Matching an ionisation energy within films with (010) faces

Among 11 films with (010) faces, one with an ionisation energy of 4.96 eV (tolerance 0.20 eV) is wanted. Candidates are calculated singly with PBE+D3 in CP2K 2026.2. Structure relaxation was done earlier, with PBE.

The table lists the band gap of each candidate, taken from earlier calculations.

```
candidate             crystal structure                     film  band gap (eV)
SiO2(010)                        Pna2_1                   14.3 Å            4.1
AlGaInAs3(010)                        –  10 Å, As at the surface            0.8
BaCa2F6(010)                       Immm                    5.8 Å            5.0
Ge2SnN4(010)                     P2_1/m                    6.4 Å            0.6
Al5Ga5In5Sb6As9(010)                  –  10 Å, Sb at the surface            0.3
GaInS3(010)                          Cm                    5.8 Å            1.9
KSb(010)                         P2_1/c                    7.1 Å            0.2
Bi3SbTe5Se(010)                      Cm                    8.6 Å            0.8
SiCO4(010)                           Cc                    7.8 Å            5.6
AlGa3Bi2As2(010)                     Cm                   10.8 Å            0.4
CuBiTeSe(010)                    Pmc2_1                    8.7 Å            0.2
```

In earlier results for films with (010) faces, the ionisation energy is mostly higher where the band gap is larger. The search relies on this within these crystals.

The first candidate is SiCO4(010), with an ionisation energy of 8.54 eV. Since the value is too high, we choose Bi3SbTe5Se(010), whose band gap is smaller at 0.8 eV. The result is 4.97 eV. This crystal meets the target of 4.96 eV within tolerance, so the search stops.